# Finding the share of N replaced by C that gives Al4B4AsN7 (Pm) a chosen distance to the site's neighbours

Here we look for the share of N replaced by C at which the distance to the site's neighbours of Al4B4AsN7 (Pm) equals 1.4961 Å, within 0.0060 Å, based on rVV10 calculations in the unnamed code. Runs are available only at the following settings: 0, 3.57, 7.14 and 14.29 %.

The search starts at 3.57 %, which gives 1.4709 Å. That is too low. One run does not show which way to go, so a second run follows at 14.29 %. It gives 1.5096 Å. From a straight line through the two latest results, the target should be reached at roughly 10.6 %. At 7.14 %, the nearest setting available, the result is 1.4802 Å. No setting meets the tolerance. The target of 1.4961 Å lies between the results for 7.14 % and 14.29 %, but neither is close enough. The closest is 14.29 %, with 1.5096 Å. A straight line between the two results reaches 1.4961 Å at about 11.0 %.

All runs from this section are collected below, in the order in which they were made.

```
share replaced (%)  mean distance to neighbours (Å)
3.57                                         1.4709
14.29                                        1.5096
7.14                                         1.4802
```